## Adjusting shear strain between [110] and [001] to set the minimum direct gap of CaS (rock salt)

Calculations with PBE in Quantum ESPRESSO were used to find the shear strain between [110] and [001] at which the minimum direct gap of CaS (rock salt) came to 3.06 eV, to within 0.01 eV. Runs were available for 0, +2.25, +4.5 and +6.75 %, and only for these.

At 0 %, the starting point, the result was 3.18 eV.

With the first run at the end of the range and its value too high, only one direction was left to search. The run at +4.5 % followed and returned 3.06 eV.

The result lay within the tolerance of the target, so no further runs were made.